Which of 16 crystals of four elements has an effective electron mass of 0.48 mₑ, within 0.02 mₑ? We calculate the effective electron mass one candidate at a time with r2SCAN in GPAW 26.7.0. Earlier calculations provide the band gap for every candidate, as summarised below.

```
candidate    structure  band gap (eV)
Zn3CdTeSe3         R3m           1.31
Mg4TeSeS2           Cm           2.58
Lu4Cu4Se7S        Imm2           1.51
SiGe2SnO8           Pm           2.56
K2NaAsCl6        Fm-3m           3.38
Sr2ScBiO6          R-3           2.86
Zn2SiSnN4           Pc           2.01
ZrHf2TiO8        I-42m           3.82
ZrHfGe2O6         P4mm           1.66
Ba2YInSe5       Cmc2_1           1.62
AlGaTeS2          Imm2           2.36
NaLiY2Se4           Cm           1.79
AlGaAg2Se4         I-4           1.27
Ca6Bi3Br2Cl       P31m           1.47
CsNaGe2Br6          Pm           3.34
ScAlCu2O4         C2/m           2.28
```

For crystals of four elements, earlier results indicate that the effective electron mass is mostly larger where the band gap is larger, and the search made use of this. The first candidate is ScAlCu2O4, whose effective electron mass comes out as 0.68 mₑ. The result is above the target, so NaLiY2Se4, with a smaller band gap of 1.79 eV, is calculated next and gives 0.47 mₑ. This crystal therefore meets the target of 0.48 mₑ, which completes the search after two runs.